To establish the share of S replaced by Se that gives MgS (rock salt) a maximum zone-centre vibration frequency of 249.44 cm⁻¹ (tolerance 4.00 cm⁻¹), a series of PET-OMAD-S calculations was performed with UPET. Runs are available at 0, 50, 75 and 100 % and at no other settings.

An initial calculation at 75 % returned 240.98 cm⁻¹. The result lies below the target. To establish the trend, a second point was calculated at 0 %, giving 299.76 cm⁻¹. As the target lies between the values at 0 % and 75 %, a calculation at 50 % followed. This gave 262.51 cm⁻¹. Although the target of 249.44 cm⁻¹ is bracketed by the results for 50 % and 75 %, two neighbouring settings, neither lies within the tolerance, so the search stops without a match. The closest result is 240.98 cm⁻¹, obtained with 75 %. Interpolating linearly, the target would be reached at roughly 65 %.

For reference, the runs described above are summarised below in chronological order.

| share replaced (%) | max. vibration at Γ (cm⁻¹) |
|---|---|
| 75 | 240.98 |
| 0 | 299.76 |
| 50 | 262.51 |